To find a crystal with a minimum direct gap of 3.47 eV within 0.10 eV among 12 crystals of three elements, candidates are calculated one after another with PBE in Quantum ESPRESSO 7.5. The crystal structures had been relaxed beforehand with PBEsol. Each candidate comes with a known mean atomic mass, listed here.

<table>
<tr><th>candidate</th><th>structure</th><th>mean atomic mass (u)</th></tr>
<tr><td>Al3InP4</td><td>P-43m</td><td>40</td></tr>
<tr><td>Pb2SeS</td><td>C2/m</td><td>131</td></tr>
<tr><td>LiTaO3</td><td>Pnma</td><td>47</td></tr>
<tr><td>GaAl3N4</td><td>P-43m</td><td>26</td></tr>
<tr><td>ScTaO4</td><td>P-4m2</td><td>48</td></tr>
<tr><td>In3AsP2</td><td>P3m1</td><td>80</td></tr>
<tr><td>YNbO4</td><td>Cmmm</td><td>41</td></tr>
<tr><td>AlInAs2</td><td>I-42d</td><td>73</td></tr>
<tr><td>Sr2ZnN2</td><td>I4/mmm</td><td>54</td></tr>
<tr><td>Al2SbP</td><td>P-4m2</td><td>52</td></tr>
<tr><td>Sc2AlN3</td><td>Cm</td><td>26</td></tr>
<tr><td>MgZn2O3</td><td>P6_3mc</td><td>34</td></tr>
</table>

Among crystals of three elements, a higher mean atomic mass mostly goes with a smaller minimum direct gap, according to earlier results. The search uses this trend to pick the next candidate. For Al3InP4, the first candidate, the result is 1.75 eV. This is too low, so a crystal with a lower mean atomic mass is next: GaAl3N4, with 26 u. It gives 3.43 eV. This crystal is the one sought, which ends the search after two runs.